We sought the biaxial strain in the (100) plane at which the effective hole mass of ZrGePb2N4 (Cm) reached 0.623 mₑ to within 0.006 mₑ, using LDA calculations in CP2K 2026.2. The available runs covered -3, -2, -1 and 0 % and no other settings.

The search began at 0 %, with a result of 0.711 mₑ. With the first run at one end of the range and its value too high, the remaining settings all lay on one side. We ran −1 % next and obtained 0.665 mₑ. A straight line through the last two runs reached the target at about −1.9 %. The nearest available setting was −2 %, which gave 0.627 mₑ. That result lay close enough to the target of 0.623 mₑ, so no further runs were made.